## Lattice parameter a of In2Ag (I4/mmm) as a function of pressure, and where it meets the target

We want to know at which pressure the lattice parameter a of In2Ag (I4/mmm) comes to 3.265 Å, give or take 0.002 Å. The calculations were done with SevenNet-0 in SevenNet 0.13.0. Keep in mind that we can run it at 0, 0.5, 1, 1.5 and 2 GPa, and at no other setting.

The first run was at 0 GPa, with a result of 3.302 Å.

The value so far is too high. Since pressure usually shortens the lattice parameters, the next setting belongs on the side that corrects this, so I tried 0.5 GPa, which gives 3.292 Å.

Drawing a straight line through the last two results puts the target at roughly 1.85 GPa. The closest setting I could use was 2 GPa, and it gave 3.264 Å.

That meets the target within the tolerance, so there was no need to go further. In all, the search used three runs.